**A worked search: the band gap of crystals that contain beryllium**

In this example we had 11 crystals that contain beryllium and wanted to find one with a band gap of 4.6 eV, within 0.2 eV. We calculated the band gap with G0W0@LDA in ABINIT, one candidate at a time. As a first step, done beforehand, the crystal structures had been relaxed with PBEsol.

We already had the mean atomic mass of all candidates, as shown in the table below.

```
candidate            mean atomic mass (u)
MgBe2N2 (P-3m1)                      14.1
BeCd2Se3 (P3m1)                      78.5
ZnBe2N2 (P-3m1)                      22.3
BeO (wurtzite)                       12.5
BeSe (NiAs type)                     44.0
Be2CdN2 (P-3m1)                      31.7
Zn2BeSeS2 (P3m1)                     47.1
BeS (zinc blende)                    20.5
CaBe2N2 (P-3m1)                      17.2
BeTe (zinc blende)                   68.3
Be2C (antifluorite)                  10.0
```

We used a trend seen in earlier results for crystals that contain beryllium: those with a higher mean atomic mass mostly had a smaller band gap. This guided which candidate we picked.

The search started with MgBe2N2. The calculation gave 5.9 eV.

The last value was too high, so we looked for a higher mean atomic mass. With 20.5 u, BeS fit, and it gave 4.6 eV.

This was the crystal we had been looking for, so the search stopped here.